Search over share of In replaced by Sc for a target band gap of In2Si2O7 (C2/m)

Runs with r2SCAN in VASP were carried out on In2Si2O7 (C2/m) to find the share of In replaced by Sc that gives a band gap of 4.3 eV, within 0.1 eV. All calculations were performed on structures previously relaxed with PBEsol. The choice of setting is confined to 0, 25, 50, 75 and 100 %, as runs cannot be performed anywhere else.

A first run was made at 25 %, giving 3.9 eV. As the value is too low and the direction could not yet be judged, a second run was carried out at 0 %. A value of 3.6 eV was obtained. The linear estimate based on the last two runs is about 58 %. Since 50 % is the nearest available setting, it was chosen, giving 4.3 eV. The result lies within the tolerance of the target, and no further runs are made. In total, three runs were required.